We look for the pressure that gives La2H2C (I-4m2) a volume per atom of 20.01 Å³, within 0.30 Å³. Each run is a PBEsol calculation in Quantum ESPRESSO. The available settings are 0, 2, 4, 6 and 8 GPa. No other values can be used.

The search starts at 0 GPa, with a result of 25.11 Å³.

The current value is too high. Because pressure lowers the volume per atom, the next setting is 2 GPa. This run gives 23.65 Å³.

That was the right direction, but we are not there yet. Next we run at 4 GPa. It gives 22.34 Å³.

From the last two runs, a straight line points to about 7.6 GPa. We use 8 GPa, the nearest available setting. The result is 19.81 Å³.

We are close enough to 20.01 Å³ now, so we stop. In total we made four runs.